Selecting the biaxial strain in the (001) plane for a given minimum direct gap in Bi4PClO4 (C2/m)

The aim is to determine the biaxial strain in the (001) plane at which the minimum direct gap of Bi4PClO4 (C2/m) reaches 0.871 eV to within 0.008 eV. The question is addressed through calculations with HSE06@PBE in GPAW. The crystal structures used in these calculations had previously been relaxed with PBE. Runs were possible at -3, -2, -1 and 0 % only, and the discussion below is confined to these settings.

The first calculation, at 0 %, gives 0.982 eV.

An extreme setting was chosen for the first run, and the result exceeds the target. Consequently the search is confined to one side of the range. The next run, at -2 %, returns 0.875 eV. With this result, the target of 0.871 eV is met within the tolerance, and the search concludes after two runs.